Selecting a crystal from crystals of space group P4/mmm that contain nitrogen by its Young's modulus

Which of 11 crystals of space group P4/mmm that contain nitrogen has a Young's modulus of 465.52 GPa, to within 8.00 GPa? To answer this, the Young's modulus is calculated candidate by candidate with PBEsol, using the unnamed plane-wave code. The starting point is the mean nearest-neighbour distance of the candidates, taken from earlier calculations and given in the following table.

```
candidate	mean nearest-neighbour distance (Å)
ZrHf2TiC2N2	2.19
ZrGeN2	2.27
ZrHfN2	2.26
ZrVN2	2.18
ZrMoN2	2.21
ZrHf2NbN4	2.22
Zr2TiTaN4	2.22
HfTiCN	2.20
ZrTiN2	2.20
ZrTi2NbN4	2.14
YGaN2	2.30
```

Earlier results for crystals of space group P4/mmm that contain nitrogen show that those with a larger mean nearest-neighbour distance mostly have a lower Young's modulus, and this guides the choice of the next candidate.

For ZrHfN2, with which the search opens, the result is 411.65 GPa.

To raise the value toward the target, a crystal with a smaller mean nearest-neighbour distance is chosen next: ZrHf2NbN4, at 2.22 Å, which gives 413.23 GPa.

This is too low, so the next candidate should have a smaller mean nearest-neighbour distance. We choose ZrHf2TiC2N2, whose mean nearest-neighbour distance is 2.19 Å, and obtain 470.00 GPa.

This lies within the tolerance around the target of 465.52 GPa, so this crystal is the one sought, found after three runs.